Finding the biaxial strain in its plane at which Pt3TeSe3S2 (single layer) reaches a target film height

We want a film height of 2.87 Å for Pt3TeSe3S2 (single layer), within 0.01 Å. The setting to change is the biaxial strain in its plane. All runs are GFN1-xTB calculations in tblite 0.8.0. Only a fixed set of settings can be used. These are -2, -1, 0, +1 and +2 %.

We start at 0 %. The result is 2.81 Å. The value is too low. We do not yet know the direction, so a second run is made at -1 %. The result is 2.87 Å. The result lies within the tolerance of the target value. We stop.